## Finding a crystal of the right maximum zone-centre phonon frequency without LO shift among crystals that contain tin

Which of the 16 crystals that contain tin has a maximum zone-centre phonon frequency without LO shift of 426.8 cm⁻¹, within 10.0 cm⁻¹? We calculate the maximum zone-centre phonon frequency without LO shift of one candidate after another with PET-MAD-S 1.6 in UPET.

The table below gives the mean atomic mass of each candidate, which is already known.

| candidate | structure | mean atomic mass (u) |
|---|---|---|
| Cu2AgSn | Pm | 88.4 |
| CuAuSn2 | R-3 | 124.5 |
| LiMgAgSn | F-43m | 64.5 |
| Si6Ge9Sn | P3m1 | 58.8 |
| Si3Ge2SnC2 | Pm | 46.5 |
| SiSn | Pmma | 73.4 |
| Si5Ge6Sn3 | R3m | 66.6 |
| Hg3SnTe2Se2 | Pmmm | 141.7 |
| Si5Sn3Pb6 | R3m | 124.3 |
| K2Sn2SbP | P3m1 | 78.1 |
| ZnGeSn2P4 | I-4 | 62.4 |
| ZnSn2F6 | Immm | 46.3 |
| SnPb3Te2Se2 | R3m | 144.2 |
| Sn7C | P-43m | 105.4 |
| Au2HgSnTe2S2 | Fmm2 | 129.1 |
| SiSn | Pmm2 | 73.4 |

To decide which candidate to try, we rely on earlier results for crystals that contain tin, in which those with a higher mean atomic mass mostly have a lower maximum zone-centre phonon frequency without LO shift.

The search starts with Si5Ge6Sn3, for which the result is 463.6 cm⁻¹. Since the result is above the target, we turn to a crystal with a higher mean atomic mass, namely SiSn (Pmma) (73.4 u). It gives 428.5 cm⁻¹. This crystal satisfies the target of 426.8 cm⁻¹, which ends the search.